Finding the biaxial strain in the (0001) plane that gives AlGaInP3 (P3m1) a target minimum direct gap

At which biaxial strain in the (0001) plane does the minimum direct gap of AlGaInP3 (P3m1) reach 1.04 eV, within 0.01 eV? Calculations with PBE in ABINIT 10.8.3 answer this. Calculations are available only at the following settings: -3, -2, -1 and 0 %.

Starting at -1 %, the run gives 1.06 eV. Since the result is too high and one run cannot tell the direction, a second run follows at 0 %. It gives 1.00 eV. No available setting reaches the tolerance. The results for -1 % and 0 %, which are neighbours, lie on either side of the target of 1.04 eV. Choosing the closer one gives -1 % with 1.06 eV. On a straight line between them the target lies at about -0.7 %.